**Finding a crystal with a chosen band gap among crystals that contain germanium**

Which of 11 crystals that contain germanium had a band gap of 1.947 eV, within 0.100 eV? To find out, we calculated the band gap of one candidate at a time, using r2SCAN in VASP. As a first step, done beforehand, the crystal structures had been relaxed with PBEsol.

Before starting, we collected the known mean atomic mass of each candidate in a table.

| candidate | structure | mean atomic mass (u) |
|---|---|---|
| HfGeSn2O8 | Pmmm | 51.4 |
| Cd3Ge | Fm-3m | 102.5 |
| ZnNi6Ge | P4/mmm | 61.3 |
| ZnCu2GeSe4 | I-4 | 72.6 |
| NaTlGeF6 | F-43m | 46.0 |
| Si2GeSnO8 | Cmm2 | 31.3 |
| ZrHfSi3Ge | C2 | 71.1 |
| HfTiCu2Ge2 | I4mm | 83.1 |
| SiGe | wurtzite | 50.4 |
| Zr2SiGeO8 | Pmmm | 34.3 |
| Ta2Si3Ge | C2 | 86.5 |

Among crystals that contain germanium, a higher mean atomic mass had mostly gone together with a smaller band gap in earlier results. This pattern helped us decide which candidate to try.

The search started with Si2GeSnO8. The calculation gave 3.183 eV. The last value was too high, so we looked for a higher mean atomic mass. With 46.0 u, NaTlGeF6 fit, and it gave 5.794 eV. Against the rule of thumb, NaTlGeF6 took us further from the target. This showed that the mean atomic mass alone did not decide the result, and the search went on. Since the value was too high, the next candidate needed a higher mean atomic mass. We took Ta2Si3Ge (86.5 u), which gave 0.000 eV. Using a linear estimate from the last two results, we expected the target at a mean atomic mass of about 72.9 u. Among the remaining candidates, ZnCu2GeSe4 was nearest, at 72.6 u. It gave 0.288 eV. The result was below the target. We therefore picked HfGeSn2O8, with a lower mean atomic mass of 51.4 u, and got 1.888 eV. This was the crystal we had been looking for, so the search stopped here.